Calculations with PBE in SIESTA are used to find the thickness of a film with (110) faces that gives YRuBi (half-Heusler) a density of states near the Fermi level of 1.07 states/eV per atom, with a tolerance of 0.01 states/eV per atom. Runs are available at 4.7, 7.1, 9.4 and 11.8 Å and at no intermediate or further settings.

The run at 7.1 Å is the first and gives 0.98 states/eV per atom. The value is below the target, and the direction of change is not yet known, so a second run is done at 9.4 Å, giving 1.07 states/eV per atom. The result is within the tolerance, which ends the search. In total, two runs were needed.